The question is which of 16 crystals that contain phosphorus has an effective electron mass of 0.61 mₑ, within 0.04 mₑ. I calculated the effective electron mass one candidate at a time with r2SCAN in VASP. I took the crystal structures from an earlier relaxation with PBE and did not relax them again. I collected the minimum direct gap of the candidates from earlier calculations in this table:

```
candidate	structure	minimum direct gap (eV)
CaLi3MnP3	R-3	0.647
Al2AsP	Pm	1.746
Al4AsP3	R3m	2.621
AlIn3P4	P-43m	1.543
Ba3GaPO7	P6_3mc	3.707
Al6Sb2As3P	P3m1	0.793
Al4Ga4P7N	Cm	0.548
AlPO4	P3_221	6.253
Al5AsP4	R3m	2.695
CaZnPI	R3m	2.204
Al4As3P	R3m	2.458
GaPb3PO7	P6_3mc	2.947
AlGaSbP	Pmm2	0.655
Al3In3AsP5	Pmm2	1.713
Li2NbPO6	R3	3.643
Li3PO4	Pmn2_1	6.734
```

In earlier results for crystals that contain phosphorus, the ones with a larger minimum direct gap mostly had a larger effective electron mass, which is what I used here.

The first run, on AlPO4, gives 0.51 mₑ. That is too low. The next candidate has a larger minimum direct gap. It is Li3PO4, at 6.734 eV, and it gives 0.61 mₑ. So this is the crystal I was looking for.